## Searching crystals that contain indium for a chosen minimum direct gap

In this example, the question is which of 11 crystals that contain indium has a minimum direct gap of 0.246 eV, within 0.060 eV. We calculate the minimum direct gap for one candidate at a time, using LDA in VASP.

Earlier calculations give the volume per atom of each candidate, listed in the table below.

| candidate | structure | volume per atom (Å³) |
|---|---|---|
| AlInP2 | R3m | 22.4 |
| AlGaIn2As2P2 | Pmm2 | 23.4 |
| AlIn3As4 | P-43m | 26.1 |
| Ga3InN4 | Cm | 12.0 |
| In6AsP5 | P-4m2 | 25.2 |
| VInPb2O6 | Amm2 | 13.6 |
| AlIn2Sb3 | I-4m2 | 31.9 |
| YInCdO4 | R3m | 14.6 |
| Li2In2Se3S | C2 | 24.0 |
| Zn2AlInO5 | P6_3/mmc | 11.1 |
| InGaZnO4 | R3m | 11.4 |

What do earlier results for crystals that contain indium tell us? Mostly, a larger volume per atom goes together with a smaller minimum direct gap, and we will let this guide the choice.

To start, we calculate YInCdO4 and obtain 1.080 eV. That is too high, so next is a crystal with a larger volume per atom: AlGaIn2As2P2, at 23.4 Å³. It gives 0.752 eV. Because the result is too high, we choose AlIn3As4, whose volume per atom of 26.1 Å³ is larger. Its result is 0.241 eV. This crystal matches the target, which ends the search after three runs.